Maximum zone-centre phonon frequency without LO shift across crystals that contain zirconium and the search for a target value

The task is to pick out, from 11 crystals that contain zirconium, a crystal whose maximum zone-centre phonon frequency without LO shift is 271.75 cm⁻¹ within 20.00 cm⁻¹. Each candidate is calculated in turn with PET-OMat-S, using UPET. The table below gives the known mean atomic mass of each candidate.

```
candidate            mean atomic mass (u)
ZrNiGe2 (Pmn2_1)                     73.8
ZrFePdSi2 (I-4m2)                    61.9
BaZrGa6 (P4/mmm)                     80.9
ZrWN2 (P-3m1)                        75.8
ZrV2N3 (P-3m1)                       39.2
ZrTi7N8 (C2/m)                       33.6
Zr2PtWSi4 (Pm)                       84.2
ZrRu6Si3Ge3 (P-6m2)                  76.9
Zr2TaSiC2 (P3m1)                     69.3
Zr3Ti3SiGe2 (P-62m)                  65.6
ZrHf2NbO8 (Pmm2)                     55.8
```

In earlier results for crystals that contain zirconium, the ones with a higher mean atomic mass were mostly the ones whose maximum zone-centre phonon frequency without LO shift was lower, and that guided the order of the search.

1. The first calculation, for BaZrGa6, gave 174.26 cm⁻¹.
2. That is too low, so the next candidate has a lower mean atomic mass: ZrNiGe2, with 73.8 u. It gave 268.61 cm⁻¹.

Since that is close enough to 271.75 cm⁻¹, this crystal is the one the search was meant to find, and the search ends after two runs.